**Mean nearest-neighbour distance among crystals that contain oxygen**

This entry seeks, among 10 crystals that contain oxygen, one with a mean nearest-neighbour distance of 1.9407 Å, within 0.0100 Å. The mean nearest-neighbour distance is calculated for one candidate at a time with MACE-MPA-0 in MACE 0.3.16.

Each candidate's mean atomic mass, known beforehand, is given in the following table.

| candidate | mean atomic mass (u) |
|---|---|
| ScNb2AlO8 (Cm) | 32.1 |
| HfTi3O8 (P2/m) | 37.5 |
| NbFePb2O6 (P4/mmm) | 65.9 |
| ZrGeO4 (P4/nbm) | 38.0 |
| Li2Nb2PbO7 (I4/mmm) | 43.2 |
| Sc2SnPbO6 (Pmn2_1) | 51.2 |
| BaMgCd2O4 (P4/mmm) | 56.3 |
| CdCoO2 (Pmmm) | 50.8 |
| YScIn2O6 (P-3m1) | 45.9 |
| SrCaSn2O6 (I-42m) | 46.1 |

Within crystals that contain oxygen, earlier results link a higher mean atomic mass to a larger mean nearest-neighbour distance in most cases, which guides the choice of candidates.

A first calculation, for SrCaSn2O6, yields 2.1664 Å.

With the result too high, ScNb2AlO8 is chosen for its lower mean atomic mass of 32.1 u. It returns 1.9191 Å.

The value is below the target. A candidate with a higher mean atomic mass, HfTi3O8 at 37.5 u, gives 1.9885 Å.

Results so far, together with the search rule, put the mean atomic mass of the sought crystal between 32.1 u and 37.5 u. Among the untried candidates, none lies in this range, so the search stops here after three runs. The closest value, 1.9191 Å, was that of ScNb2AlO8.